Calculations with PBEsol in VASP 6.6.1 are performed on one candidate at a time to find which of 11 crystals of space group P1 that contain phosphorus has an effective hole mass of 0.197 mₑ, within 0.010 mₑ.

For each candidate, the band gap obtained in earlier calculations is given in the table below.

| candidate | band gap (eV) |
|---|---|
| AlGa3In8P12 | 0.84 |
| Ga6As3PN2 | 0.91 |
| Ga5InAs2P4 | 0.90 |
| AlGa3In4As4P4 | 0.53 |
| Al6Ga4In2As3P9 | 1.24 |
| Al3Ga2InAs3P3 | 1.05 |
| Al5SbAs2P2 | 1.14 |
| B3PC6N2 | 1.59 |
| AlIn4SbAsP3 | 0.55 |
| Al5InAs2P4 | 1.34 |
| Al6GaBP8 | 1.21 |

The choice of candidates was guided by earlier results for crystals of space group P1 that contain phosphorus, according to which those with a larger band gap mostly show a larger effective hole mass. The search is begun with Al6Ga4In2As3P9, giving 0.234 mₑ. The result lies above the target. Accordingly, Al5SbAs2P2, whose band gap of 1.14 eV is smaller, is calculated next and gives 0.411 mₑ. Against the expected trend, Al5SbAs2P2 gives a value further from the target. Evidently the band gap is not the sole factor, and further candidates are examined. To lower the result, a crystal with a smaller band gap is selected: AlIn4SbAsP3 (0.55 eV). Its calculation yields 0.112 mₑ. A straight line through the last two results places the target at a band gap of about 0.72 eV. Of the remaining candidates, AlGa3In8P12 comes nearest (0.84 eV) and gives 0.162 mₑ. The last two results, joined by a straight line, indicate a band gap of approximately 1.04 eV. The candidate closest to this, Al3Ga2InAs3P3 (1.05 eV), gives 0.204 mₑ. The target of 0.197 mₑ is reached within the tolerance, and the search was completed after five runs with this crystal.